The aim is to find the pressure at which BaSrTi2O6 (Pm) has a volume per atom of 12.160 Å³, within 0.020 Å³. Each run is a PBEsol calculation in Quantum ESPRESSO. Runs can only be done at 0, 1.5, 3 and 6 GPa.

Starting at 0 GPa, the calculation gives 12.280 Å³. The current result is too high, and pressure lowers the volume per atom. The search therefore continues with 3 GPa, which gives 12.038 Å³. Drawing a straight line through the last two results puts the target near 1.5 GPa. The next run is at 1.5 GPa, the nearest setting available, and gives 12.154 Å³. This result is close enough to the target, so no further run is needed.